Identifying a crystal with a chosen Fermi velocity among crystals that contain palladium

Using revTPSS in VASP, we calculate the Fermi velocity of 9 crystals that contain palladium in sequence until one reaches 2.3 ×10⁵ m/s within 0.2 ×10⁵ m/s. Before the calculations, each crystal structure was relaxed with PBEsol.

For all candidates, the mean atomic mass is available beforehand:

| candidate | mean atomic mass (u) |
|---|---|
| Ni3Pd (Pmmm) | 70.62 |
| Cd3Pd (Cu3Au type) | 110.91 |
| LuPd2Sn (Heusler) | 126.63 |
| PdPtPbSb (P3m1) | 157.62 |
| Ni3Pd (Cmmm) | 70.62 |
| Co2PdPt (Pmmm) | 104.84 |
| VPd3 (I4/mmm) | 92.55 |
| CoNiPd (I4mm) | 74.68 |
| PdPtSnSb (P3m1) | 135.49 |

Earlier results for crystals that contain palladium show that a higher mean atomic mass mostly goes with a higher Fermi velocity, which guides the choice of candidates.

First, LuPd2Sn is calculated, yielding 5.8 ×10⁵ m/s. This is too high, so a crystal with a lower mean atomic mass follows: VPd3, with 92.55 u. It gives 3.1 ×10⁵ m/s. Drawing a straight line through the last two results suggests a mean atomic mass near 82.45 u. The nearest remaining candidate is CoNiPd (74.68 u), giving 2.4 ×10⁵ m/s. After three runs, this crystal is identified as the one sought.